This entry seeks the strain along [0001] under uniaxial stress at which GaInS2 (P-6m2) has a minimum direct gap of 1.60 eV. A deviation of 0.01 eV is accepted. The runs use HSE06@PBE in GPAW 26.7.0. Before these calculations, all structures were relaxed with PBE+D3(BJ). Runs are available only at the following settings: -3.6, -2.4, -1.2 and 0 %.

Starting at 0 % gives a value of 1.78 eV.

The opening run used the extreme setting at one end. Its value lay above the target. The remaining candidates all lie on one side of it. Of these, -1.2 % comes next. It yields 1.69 eV.

A linear estimate from the last two runs puts the target near -2.4 %. The run is made at -2.4 %, the closest setting. The result is 1.60 eV.

This lies within the tolerance, and the search ends.

The following table records each run described above, from first to last.

| strain (%) | minimum direct gap (eV) |
|---|---|
| 0 | 1.78 |
| -1.2 | 1.69 |
| -2.4 | 1.60 |